Target: a mean nearest-neighbour distance of 1.908 Å, within 0.009 Å. Candidates: 10 crystals that contain tellurium. Each is calculated in turn with r2SCAN+rVV10, using the unnamed code.

Each candidate's mean atomic mass, known in advance, is given below.

```
candidate,structure,mean atomic mass (u)
Pb3TeS2,Cmmm,136
Bi4Te3S3,C2/m,131
MgCdTe2,P-4m2,98
SnBiSbTe4,R3m,137
In3SbTe3Se3,Pm,109
Ga3GeBiTe7,P3m1,115
NbTe2,R3m,116
Bi4Te3S3,R3m,131
Te2C,rutile,89
PbAs2Te2Se2,R-3m,110
```

Guide: among crystals that contain tellurium, earlier results link a higher mean atomic mass with a larger mean nearest-neighbour distance in most cases.

First candidate: In3SbTe3Se3, with 2.781 Å. Since the value is too high, the next candidate has a lower mean atomic mass: Te2C, with 89 u. Result: 1.905 Å. The search is over: this is the crystal sought. Total: two runs.